Our goal is a minimum direct gap of 0.596 eV for Zn7HgTe8 (Pm), within 0.020 eV, and the setting we can change is the biaxial strain in the (010) plane. We find it by running PBEsol calculations in VASP 6.6.1. Only the following settings are open to us for calculations: -1.5, 0, +1.5 and +3 %. Any answer must come from one of these.

As a starting point we choose 0 %, and the calculation gives 0.787 eV. The result is higher than we want, but one run cannot tell us the direction to take. We therefore make a second run at -1.5 %, which gives 0.893 eV. A straight line through the last two runs reaches the target at about +2.7 %. The nearest setting available is +3 %, and it gives 0.412 eV. If we draw a straight line through the last two results, it meets the target at roughly +1.3 %. We take the closest available setting, +1.5 %, and get 0.601 eV. This is within the tolerance, so we stop. In total the search needed four runs.